The task is to find, among 12 films with (11-20) faces, a crystal whose ionisation energy is 8.729 eV within 0.040 eV. Each candidate is calculated in turn with PBE, using VASP 6.6.1.

The following table lists the band gap of the candidates, as found in earlier calculations.

\begin{tabular}{lrrr}
\hline
candidate & crystal structure & film & band gap (eV) \\
\hline
Al3In2As3P2(11-20) & R3m & 6.2 Å & 0.55 \\
BaGeF6(11-20) & R-3m & 3.7 Å & 5.84 \\
GaInSbP(11-20) & R3m & 4.3 Å & 1.53 \\
Mg2Zn2HgTe5(11-20) & R3m & 9.1 Å & 1.50 \\
AlIn4P5(11-20) & R3m & 4.1 Å & 1.93 \\
In5As2P2N(11-20) & R3m & 8.3 Å & 0.72 \\
GaInAsN(11-20) & R3m & 3.7 Å & 1.24 \\
ZnBeO2(11-20) & P3m1 & 8.9 Å & 2.38 \\
Al2Ga3Sb5(11-20) & R3m & 4.4 Å & 1.11 \\
CdPbTeSe(11-20) & R3m & 6.5 Å & 1.63 \\
Cs2O(11-20) & R-3m & 12.8 Å & 0.56 \\
Ga2SbAs(11-20) & P3m1 & 8.5 Å & 1.08 \\
\hline
\end{tabular}

Among films with (11-20) faces, a larger band gap has mostly gone with a higher ionisation energy in earlier results, and this guides which candidate to try. The first candidate is Al2Ga3Sb5(11-20), whose ionisation energy comes out at 4.940 eV. That is too low, so we turn to a crystal with a larger band gap: BaGeF6(11-20), whose band gap is 5.84 eV. It gives 8.742 eV. With this result we have found the crystal sought, and the search ends.